Question: which biaxial strain in the (100) plane brings the volume per atom of Ta2O5 (Pmmn) to 13.6 Å³, within 0.1 Å³? Method: PBEsol in VASP 6.6.1. Only -1.5, 0, +1.5 and +3 % can be used as settings.

First run: 13.8 Å³ at 0 %.

So far the result is too high. Since stretching a crystal usually gives it more volume, the search moves to −1.5 %. The value there is 13.6 Å³. This lies close enough to the target of 13.6 Å³. The search stops after two runs.